At which pressure does the lattice parameter a of Sc3InN4 (Pm-3m) come to 4.4237 Å, within 0.0060 Å? This is determined with LDA in VASP. Calculations are available for 0, 5, 10, 15 and 20 GPa only.

Starting at 0 GPa, a value of 4.4870 Å is obtained. The result is too high, and pressure usually shortens the lattice parameters. The next setting is therefore 10 GPa, for which 4.4248 Å is obtained. This result lies within the tolerance, so no further runs are made.